The workflow calculates the effective electron mass of 11 crystals that contain arsenic, one at a time. It stops when a result lies within 0.010 mₑ of 0.052 mₑ. The calculations use PBEsol in PySCF. Each candidate has a minimum direct gap from earlier calculations. These values are collected in the following table.

| candidate | minimum direct gap (eV) |
|---|---|
| BAs (zinc blende) | 3.294 |
| Al2AsP (R3m) | 2.119 |
| Al4SbAs2P (Pmm2) | 0.704 |
| Al4SbAs2P (Pm) | 0.589 |
| Al2InSbAs2 (Imm2) | 0.483 |
| Al3InSb2As2 (P-4m2) | 0.838 |
| Al3InAs2P2 (P-4m2) | 1.225 |
| AlInAsP (Pmm2) | 1.025 |
| Al2InSbAs2 (I-4m2) | 0.628 |
| TiCoAs (half-Heusler) | 2.115 |
| AlInAs2 (P-4m2) | 0.617 |

Earlier results for crystals that contain arsenic show that those with a larger minimum direct gap mostly have a larger effective electron mass. This guides the choice of candidates. The search starts with AlInAsP. The result is 0.101 mₑ. The value exceeds the target. A crystal with a smaller minimum direct gap is chosen next: Al3InSb2As2, at 0.838 eV. It gives 0.080 mₑ. Fitting a straight line to the last two results gives a minimum direct gap of about 0.589 eV. Of the candidates left, Al4SbAs2P (Pm) is closest, with 0.589 eV. It yields 0.290 mₑ. Al4SbAs2P (Pm) breaks the expected tendency. Its result is further from the target than before. The minimum direct gap is therefore not the only factor. Since the value is too high, the next crystal needs a smaller minimum direct gap. Al2InSbAs2 (Imm2) has a minimum direct gap of 0.483 eV. Its calculated value is 0.058 mₑ. The sought crystal has been found. No further candidates are checked.